The density of 13 crystals of space group Pm that contain silicon is to be calculated with SevenNet-l3i5 in SevenNet, one candidate at a time, until one meets 6.286 g/cm³ within 0.300 g/cm³. The following table collects the mean atomic mass, which is known in advance for all candidates.

| candidate | mean atomic mass (u) |
|---|---|
| Pd3PtSi2Ge2 | 89.5 |
| Ni4SiGe3 | 60.1 |
| PtIr3SiGe3 | 127.2 |
| Co3PtSiGe3 | 77.2 |
| CoNiPd2Si4 | 55.4 |
| Co3Ni5Si8 | 43.4 |
| PdPt2RuSi4 | 88.7 |
| Si3GeSn2P8 | 45.9 |
| V2NiPt5Si8 | 85.0 |
| Pt4SiGe3 | 128.3 |
| Pd4SiGe3 | 84.0 |
| Pd3PtSiGe3 | 95.0 |
| Ni3PtSi2Pb2 | 105.2 |

For crystals of space group Pm that contain silicon, earlier results indicate that the density is mostly higher where the mean atomic mass is higher, and the search made use of this.

The search starts with Si3GeSn2P8, for which the density is 3.088 g/cm³. The result is below the target, so Co3PtSiGe3, with a higher mean atomic mass of 77.2 u, is calculated next and gives 9.267 g/cm³. A straight line through the last two results puts the target at a mean atomic mass of about 62.1 u. Of the remaining candidates, Ni4SiGe3 comes closest (60.1 u), and it gives 7.554 g/cm³. To bring the result down, we choose a crystal with a lower mean atomic mass, CoNiPd2Si4 at 55.4 u, which gives 6.763 g/cm³. Taken together, the results so far and the rule that guided the search place the wanted crystal at a mean atomic mass between 45.9 u and 55.4 u, yet none of the candidates still untried falls in that interval. The closest result came from CoNiPd2Si4, at 6.763 g/cm³, and the search ends here after four runs.